**Screening crystals of space group R-3m for their density**

Which of 14 crystals of space group R-3m has a density of 4.167 g/cm³, within 0.200 g/cm³? To find out, the density is calculated with SCAN in VASP 6.6.1 for one candidate at a time. For every candidate we already know the mean atomic mass, as given in the following table.

```
candidate   mean atomic mass (u)
InCuO2                      52.6
As                          74.9
LiInO2                      38.4
ScAuO2                      68.5
AlCuO2                      30.6
Sc2GeSe                     60.4
NiRuSi4                     45.4
Ge2Sn2Se3S                  81.5
LiAlO2                      16.5
MgHfN2                      57.7
GaCuO2                      41.3
Hf2Al3Pd                    90.7
ZrTaSi2                     82.1
MgTiN2                      25.0
```

Earlier results for crystals of space group R-3m show that those with a higher mean atomic mass mostly have a higher density. We use this to guide the choice among the candidates.

We begin with InCuO2, whose density comes out at 6.386 g/cm³. This is too high, so the next candidate should have a lower mean atomic mass. We take MgTiN2, with a mean atomic mass of 25.0 u, and obtain 4.279 g/cm³. This value lies within the tolerance of the target, so this crystal is the one we were looking for.